Which of 17 films that contain cobalt has a density of states near the Fermi level of 0.885 states/eV per atom, within 0.050 states/eV per atom? The density of states near the Fermi level is calculated for one candidate at a time with PBEsol in Quantum ESPRESSO.

The mean nearest-neighbour distance of each candidate, known from earlier calculations, is listed below.

```
candidate         crystal structure                    film  mean nearest-neighbour distance (Å)
Co2NiSi6(100)                I4/mmm                   5.6 Å                               2.2830
CoPt(110)                    P4/mmm                   7.5 Å                               2.5349
ZnCo2Sn(110)                 P4/mmm                   4.3 Å                               2.4899
Ca3Co6As4P2(101)                  –  11 Å, P at the surface                               2.3495
Co2MoB4(001)                   Immm                  18.5 Å                               1.9215
CoPd(11-20)                    R-3m                   5.3 Å                               2.4344
Ta2Co9W(0001)                  R-3m                   6.1 Å                               2.4663
VCoSi(100)                     Pnma                   8.8 Å                               2.3057
Co2AgIr(110)                   Pmmm                   8.5 Å                               2.4943
Fe2CoNi2(110)                  I4mm                   6.9 Å                               2.4115
Fe3Co(010)                     Cmmm                   7.9 Å                               2.3933
CoAgSi4(11-20)                 R-3m                   7.6 Å                               2.2952
Mn2CoAu(110)                 P4/mmm                   6.3 Å                               2.5061
CoNi2Si6(001)                  Immm                  17.0 Å                               2.2948
MnCoAs(100)                  P4/nmm                   3.6 Å                               2.3956
Co2PBr(11-20)                 P-6m2                   9.6 Å                               2.2112
CoCu3Sn4(10-10)               P-3m1                  10.4 Å                               2.5488
```

Among films that contain cobalt, a larger mean nearest-neighbour distance has mostly gone with a higher density of states near the Fermi level in earlier results. The choice of candidates follows this rule.

1. Starting with Co2AgIr(110), the result is 1.224 states/eV per atom.
2. Too high, so the search turns to a smaller mean nearest-neighbour distance, choosing Fe3Co(010) (2.3933 Å), which gives 0.887 states/eV per atom.

This crystal meets the criterion, and the search concludes after two runs.